I ask which of 8 crystals of space group R3m that contain sulfur has a band gap of 0.32 eV, within 0.02 eV, and calculate the band gap for one candidate at a time with PBE+D4 in CP2K. The following table collects the mean nearest-neighbour distances of the candidates, taken from earlier calculations.

```
candidate  mean nearest-neighbour distance (Å)
Al2SeS                                  2.3838
As2Te2S                                 2.7310
Ga4TeSeS2                               2.4447
BiS3                                    2.5822
Al4TeSeS2                               2.4406
Cd5Se2S3                                2.5742
In4TeSeS2                               2.6575
BiSbS3                                  2.7542
```

Among crystals of space group R3m that contain sulfur, a larger mean nearest-neighbour distance has mostly gone with a smaller band gap in earlier results. I let this guide which candidate to try.

A first calculation, for In4TeSeS2, gives a band gap of 0.20 eV.

The result stays under the target, so the next candidate should have a smaller mean nearest-neighbour distance. For BiS3, with 2.5822 Å, I get 0.00 eV.

The result for BiS3 moved away from the target, against the rule of thumb, so mean nearest-neighbour distance is not all that counts. I continue the search. Since the result lies below the target, I choose a candidate with a smaller mean nearest-neighbour distance. It is Ga4TeSeS2 (2.4447 Å), and the result is 0.31 eV.

The search is complete after three runs, since this is the crystal sought.